# Selecting one of the crystals of space group C2/c by its band gap

I looked for a crystal among 10 crystals of space group C2/c with a band gap of 4.613 eV, within 0.200 eV, calculating the band gap for one candidate at a time with PBE0 in VASP. I took the geometries from a prior relaxation with PBE.

The mean atomic mass of each candidate is already known and is listed in the following table.

```
candidate  mean atomic mass (u)
NaAlSi2O6                  20.2
Al2SiO5                    20.3
Mg3Al2N4                   20.3
Si5Sn3                     62.1
Cu2GeO2                    46.3
Si5Ge3                     44.8
TiGa2O5                    33.4
NaInSi2O6                  29.0
Cu2PbO2                    73.3
Li2PbO2                    50.6
```

Among crystals of space group C2/c, a higher mean atomic mass has mostly gone with a smaller band gap in earlier results, and I chose candidates accordingly. The band gap of Cu2GeO2, the first candidate, is 3.063 eV. Because this is too low, I picked TiGa2O5 next, with a lower mean atomic mass (33.4 u). The calculation yields 4.740 eV. That is within the tolerance of the target, and I stopped the search at this crystal.